The minimum direct gap of HfZnCu2S4 (I-4) should come to 1.626 eV, within 0.004 eV. The strain along [110] under uniaxial stress that achieves this is sought with PBE in GPAW 26.7.0. Before these calculations, all structures had been relaxed with PBEsol. Runs are possible only at -1, 0, +1 and +2 %.

At 0 %, the first result is 1.601 eV. The value falls short of the target. To find the direction, a second run is made at +1 %. Result: 1.612 eV. Drawing a straight line through the last two results puts the target at about +2.3 %. The run at +2 %, the nearest setting, gives 1.624 eV. Close enough to 1.626 eV. The search stops after three runs.

All runs described above are listed below in the order they were made.

\begin{tabular}{lr}
\hline
strain (\%) & minimum direct gap (eV) \\
\hline
0 & 1.601 \\
1 & 1.612 \\
2 & 1.624 \\
\hline
\end{tabular}